At which biaxial strain in the (001) plane does the mean nearest-neighbour distance of Nb3Si (Pm-3n) come to 2.5871 Å, to within 0.0030 Å? Calculations with PBEsol in VASP 6.6.1 are used to answer this. Calculations are available only at the following settings: -2.25, -1.5, -0.75 and 0 %.

The first run, at 0 %, gives 2.6031 Å. So far the result is too high. It is known that stretching a crystal usually moves its atoms apart. The search therefore moves to −1.5 %, which yields 2.5675 Å.

The straight line defined by the last two runs meets the target at approximately −0.67 %. The next run is therefore made at −0.75 %, the nearest available setting, giving 2.5859 Å. The result is within the tolerance, so no further run is needed. In total, three runs were made.